### Finding the pressure that sets the density of SiPb2N2Cl2 (C2/m)

Worked exercise: using rVV10 in the unnamed code, determine the pressure for which the density of SiPb2N2Cl2 (C2/m) equals 6.6 g/cm³ to within 0.1 g/cm³. The settings at which a run can be made are 0, 2, 4 and 6 GPa, and none besides.

The first run, at 6 GPa, gives 6.8 g/cm³. Our value is too high at this stage. Since pressure raises the density, the next setting to try is 2 GPa, and it gives 6.1 g/cm³. A straight line through the last two runs reaches the target at about 4.9 GPa. The nearest available setting is 4 GPa, which gives 6.6 g/cm³. This meets the target of 6.6 g/cm³ within the tolerance, and the search ends after three runs.